Calculations with PET-OMat-S in UPET 0.3.1 were used to find the strain along [110] under uniaxial stress giving IrO2 (rutile) a volume per atom of 10.83 Å³, within 0.01 Å³. Only the settings -3, -2, -1 and 0 % were available for the runs.

At 0 %, the first run gave 10.97 Å³. The value so far was too high. Since stretching a crystal usually gives it more volume, the next run used -2 %, which gave 10.83 Å³. This was close enough to 10.83 Å³, and the search was closed after two runs.